### Determination of the pressure that gives W (bcc) a specified volume per atom

The search concerns W (bcc) and asks which pressure brings its volume per atom to 15.69 Å³, within 0.03 Å³. The answer is obtained from rSCAN calculations in GPAW 26.7.0. Calculations are available only at 0, 4, 8 and 12 GPa.

At 0 GPa, the starting point, the calculation gives 15.89 Å³. The value obtained so far is too high. Since pressure lowers the volume per atom, the next setting is 4 GPa, which gives 15.70 Å³. The value is thus close enough to the target of 15.69 Å³, and the search concludes.